## Screening crystals that contain tantalum for a given maximum zone-centre phonon frequency without LO shift

One candidate at a time, SevenNet-0 calculations in SevenNet give the maximum zone-centre phonon frequency without LO shift of 12 crystals that contain tantalum, until one reaches 597.6 cm⁻¹ within 20.0 cm⁻¹.

Previous calculations supply the following values of mean nearest-neighbour distance:

<table>
<tr><th>candidate</th><th>structure</th><th>mean nearest-neighbour distance (Å)</th></tr>
<tr><td>HfTaSiO6</td><td>Imm2</td><td>1.98</td></tr>
<tr><td>TaMnMoP3</td><td>R3</td><td>2.39</td></tr>
<tr><td>TiTaPb2O6</td><td>P4/mmm</td><td>2.15</td></tr>
<tr><td>TaOsAs2O8</td><td>I-4</td><td>1.95</td></tr>
<tr><td>TaNbAl2Se8</td><td>C2/m</td><td>2.52</td></tr>
<tr><td>Ta2Ru9W</td><td>P4/mmm</td><td>2.71</td></tr>
<tr><td>Ta2Mo3</td><td>I4/mmm</td><td>2.76</td></tr>
<tr><td>Ta2NbC3</td><td>I4/mmm</td><td>2.24</td></tr>
<tr><td>TaTeS</td><td>F-43m</td><td>2.59</td></tr>
<tr><td>Ta2SO4</td><td>C2/m</td><td>1.98</td></tr>
<tr><td>TaNb3C4</td><td>Pm-3m</td><td>2.25</td></tr>
<tr><td>HfTa2Nb2N5</td><td>I4mm</td><td>2.19</td></tr>
</table>

The choice of candidate follows a pattern seen earlier for crystals that contain tantalum. Where the mean nearest-neighbour distance is larger, the maximum zone-centre phonon frequency without LO shift is mostly lower. The first candidate is Ta2Mo3, with a maximum zone-centre phonon frequency without LO shift of 173.1 cm⁻¹. This is too low, so a crystal with a smaller mean nearest-neighbour distance is next: Ta2NbC3, with 2.24 Å. It gives 596.7 cm⁻¹. The search stops here, since this crystal meets the requirement. It took two runs.